## A target band gap sought within films that contain iodine

Which of 9 films that contain iodine has a band gap of 1.53 eV, to within 0.10 eV? Candidates are calculated one after another with PBE in VASP. Previous calculations give the following values of the mean nearest-neighbour distance for the candidates.

```
candidate	crystal structure	film	mean nearest-neighbour distance (Å)
La2I3Cl3(0001)	–	9 Å, I at the surface	2.951
BiSI(010)	Pnma	6.2 Å	2.727
Pd3Te4I2(10-10)	–	11 Å, I at the surface	2.692
TlI(001)	rock salt	3.6 Å	3.568
CsRbICl(11-20)	R3m	10.2 Å	3.378
Cs2PtI2Br4(110)	–	8 Å, I at the surface	2.824
Ni2PI(010)	Cm	3.7 Å	2.216
Ca4AsPI2(010)	C2/m	8.7 Å	2.903
Cu3I2Br(100)	Imm2	8.5 Å	2.485
```

For films that contain iodine, previous results show a tendency for the band gap to be larger where the mean nearest-neighbour distance is larger. This is used to guide the search. The initial calculation, for Pd3Te4I2(10-10), returns 0.00 eV. Too low. The search turns to CsRbICl(11-20), whose mean nearest-neighbour distance of 3.378 Å is larger, and finds 3.52 eV. A straight line through the last two results puts the target at a mean nearest-neighbour distance of about 2.990 Å. Among the remaining candidates, La2I3Cl3(0001) comes nearest, with 2.951 Å, and it gives 2.20 eV. From the last two results, a linear estimate suggests a mean nearest-neighbour distance of about 2.734 Å. The nearest candidate still available is BiSI(010), with a mean nearest-neighbour distance of 2.727 Å. It returns 1.60 eV. The target is reached for BiSI(010), at 1.60 eV, after four runs in total.